The ionisation energy of films with (100) faces: a screening study

Which of 13 films with (100) faces has an ionisation energy of 5.062 eV, within 0.100 eV? The ionisation energy is calculated with PBEsol in the unnamed code, one candidate at a time. For each candidate, the band gap from previous calculations is given in the table below.

```json
[
  {"candidate": "AlGa4As3P2(100)", "crystal structure": "I-4m2", "film": "7.9 Å", "band gap (eV)": 0.99},
  {"candidate": "Mg2ZnSe2S(100)", "crystal structure": "Cmc2_1", "film": "6.2 Å", "band gap (eV)": 2.60},
  {"candidate": "Ba2CdAs2(100)", "crystal structure": "Cmc2_1", "film": "4.6 Å", "band gap (eV)": 1.04},
  {"candidate": "Y2O3(100)", "crystal structure": "C2/m", "film": "11.3 Å", "band gap (eV)": 3.57},
  {"candidate": "Ag2S(100)", "crystal structure": "P4_32_12", "film": "4.5 Å", "band gap (eV)": 0.49},
  {"candidate": "SrCl2(100)", "crystal structure": "Pnnm", "film": "16.5 Å", "band gap (eV)": 5.01},
  {"candidate": "In2CuAgS4(100)", "crystal structure": "I-4", "film": "14.0 Å", "band gap (eV)": 0.83},
  {"candidate": "Ga3Bi2P(100)", "crystal structure": "Imm2", "film": "8.5 Å", "band gap (eV)": 0.55},
  {"candidate": "Si3SnCl(100)", "crystal structure": "–", "film": "13 Å, H-capped, Cl at the surface", "band gap (eV)": 0.68},
  {"candidate": "MgZn2Hg2Te5(100)", "crystal structure": "I-4m2", "film": "6.7 Å", "band gap (eV)": 0.93},
  {"candidate": "Mg4ZnO5(100)", "crystal structure": "C2/m", "film": "12.9 Å", "band gap (eV)": 0.25},
  {"candidate": "BiVO4(100)", "crystal structure": "P4/nbm", "film": "5.6 Å", "band gap (eV)": 2.42},
  {"candidate": "Al3In2P5(100)", "crystal structure": "Imm2", "film": "4.0 Å", "band gap (eV)": 1.98}
]
```

The choice of candidates follows a trend seen in earlier results for films with (100) faces, where a larger band gap mostly goes with a higher ionisation energy.

The first candidate is SrCl2(100), with a calculated ionisation energy of 7.529 eV. This is above the target, so the next candidate has a smaller band gap: BiVO4(100), with a band gap of 2.42 eV. It gives 7.529 eV. The value lies above the target, so Mg4ZnO5(100), whose band gap is smaller at 0.25 eV, is calculated next. It gives 4.292 eV. From a straight line through the last two results, the target corresponds to a band gap of about 0.77 eV. The nearest candidate left is In2CuAgS4(100), with 0.83 eV. It gives 5.117 eV. This crystal therefore meets the criterion, and the search stops after four runs.